Setting the biaxial strain in the (0001) plane to reach a wanted density for Mg4SiGeO8 (P3m1)

The task: find the biaxial strain in the (0001) plane at which Mg4SiGeO8 (P3m1) has a density of 3.41 g/cm³, give or take 0.01 g/cm³. Each trial is a PBE calculation run in VASP. For this exercise, a calculation can be done at -1.5, 0, +1.5 and +3 %, but not in between or beyond these values.

At 0 %, the first calculation gives 3.49 g/cm³. With the result too high, we use a piece of physics: stretching a crystal usually lowers its density. That puts the next setting at +3 %, and the calculation gives 3.33 g/cm³. Using a linear estimate through the last two points gives about +1.5 %. The nearest setting is +1.5 %, and there the value is 3.41 g/cm³. This is within the tolerance. The answer is +1.5 %, with 3.41 g/cm³, found after three runs.